At which biaxial strain in the (0001) plane does the minimum direct gap of Mo4Se7S (P3m1) reach 1.44 eV, within 0.02 eV? We answer this with r2SCAN calculations in VASP 6.6.1. All crystals entered the calculations in structures previously relaxed with PBE+D3(BJ). The setting can take the values -3.6, -2.4, -1.2 and 0 %, and runs at intermediate settings are not possible.

We start at 0 % and obtain 1.09 eV. Run one was made at the edge of the available settings. Its value was too low, which leaves settings on one side only. Setting −1.2 % comes next and gives 1.24 eV.

From the last two runs, a linear estimate gives −2.8 %. At −2.4 %, the closest available setting, the result is 1.39 eV. Right direction, not far enough: we move on to −3.6 % and obtain 1.43 eV. That meets the target of 1.44 eV within the tolerance. The search ends after four runs.

The table below lists all runs described above, in the order in which they were made.

```
strain (%)  minimum direct gap (eV)
0                              1.09
−1.2                           1.24
−2.4                           1.39
−3.6                           1.43
```